A target volume per atom among crystals that contain cadmium

Which of 10 crystals that contain cadmium has a volume per atom of 34.934 Å³, within 0.400 Å³? We calculate the volume per atom for one candidate at a time, using rev-vdW-DF2 in CP2K.

The mean atomic mass is already known for every candidate. It is listed below.

| candidate | structure | mean atomic mass (u) |
|---|---|---|
| Cd2HgS3 | Cmc2_1 | 86.93 |
| CdHg4S5 | I-4m2 | 107.51 |
| Cd2TeSe | P4/mmm | 107.85 |
| Cd4AsPCl2 | P1 | 78.30 |
| CdBi4Te7 | P-3m1 | 153.46 |
| Li2ZnCdAs2 | P-4m2 | 56.92 |
| Cd3Pb3Se4S2 | P4mm | 111.57 |
| CdF2 | fluorite | 50.14 |
| Cd3SnTe2Se2 | P4mm | 108.64 |
| Cd5Te4Se | I4/mmm | 115.14 |

Earlier results for crystals that contain cadmium show that those with a higher mean atomic mass mostly have a larger volume per atom. We use this to guide the choice.

We start the search with Cd2HgS3 and obtain 26.253 Å³. The result falls short of the target. So we look for a higher mean atomic mass and take CdBi4Te7, with 153.46 u. Its result is 34.686 Å³. This crystal meets the target of 34.934 Å³. The search took two runs.